The aim is to find which of 11 crystals that contain cadmium has an effective electron mass of 0.116 mₑ, within 0.009 mₑ, calculating one candidate at a time with r2SCAN in VASP. Earlier calculations already provide band gap for all candidates, summarised in this table.

```
candidate              structure  band gap (eV)
ZnBe5Cd3Hg3S12              P31m          1.203
ZnCd4HgTe3Se3                 Cm          0.524
Mg2ZnCdSe2S2                C2/m          1.098
Mg3Cd3Te4S2                   Pm          1.281
Cd2HgTeSeS                    C2          0.409
Cd4HgTeSe4                    Cm          0.489
Cs2Cd2Br3Cl3                Pmm2          1.720
Cd4Bi6ICl                     C2          0.522
MgCdHgS3                    P3m1          1.138
NaCdF3          cubic perovskite          3.248
Li2CdSnS4                 Pmn2_1          2.497
```

Guiding the choice is a rule from earlier results for crystals that contain cadmium: a larger band gap mostly comes with a larger effective electron mass.

1. A first calculation on Cd4HgTeSe4 yields 0.060 mₑ.
2. The value lies below the target. A candidate with a larger band gap is needed. Mg2ZnCdSe2S2, at 1.098 eV, gives 0.284 mₑ.
3. From the last two results, a straight line points to a band gap of about 0.641 eV. Closest to that is ZnCd4HgTe3Se3, with 0.524 eV, which gives 0.069 mₑ.

With three runs completed, the search comes to an end without finding the wanted crystal. Both the results and the rule behind the search point to a band gap between 0.524 eV and 1.098 eV. Among the candidates not yet computed, none has a value in that interval. The best result remains ZnCd4HgTe3Se3's, with 0.069 mₑ.